## The strain along [001] under uniaxial stress that gives YNbO4 (P2_1/c) a chosen density

At which strain along [001] under uniaxial stress does the density of YNbO4 (P2_1/c) come to 5.146 g/cm³, within 0.004 g/cm³? Calculations with PBE in VASP answer this. Runs are possible at -2.4, -1.2, 0, +1.2 and +2.4 % only.

Starting at +1.2 %, the calculation gives 5.079 g/cm³. The current value is too low. It is known that stretching a crystal usually lowers its density. This points the search to 0 %, and the run there gives 5.099 g/cm³. A linear estimate from the last two runs puts the target near -2.8 %. The run at -2.4 %, the closest setting available, gives 5.143 g/cm³. This meets the target of 5.146 g/cm³ within the tolerance, so no further run follows.